Adjustment of the minimum direct gap of Ga2AsP (P-4m2) by variation of the biaxial strain in the (001) plane

For Ga2AsP (P-4m2), the biaxial strain in the (001) plane is to be found at which the minimum direct gap comes to 0.83 eV, with a tolerance of 0.02 eV. The runs are done with PBEsol in Quantum ESPRESSO. The runs are restricted to 0, +0.75, +1.5 and +2.25 %.

The search is started at 0 %, where 1.04 eV results. Too high a value was returned by the first run, made at an extreme setting. This left settings on a single side, of which +0.75 % was taken next. It gave 0.96 eV.

The linear estimate from the last two runs is about +1.97 %. At +2.25 %, the closest setting available, 0.73 eV is obtained. About +1.60 % is obtained as a linear estimate from the last two runs. +1.5 % is the nearest setting available, and 0.84 eV is found there. The result lies close enough to the target, and no further runs are needed. In total, four runs were made.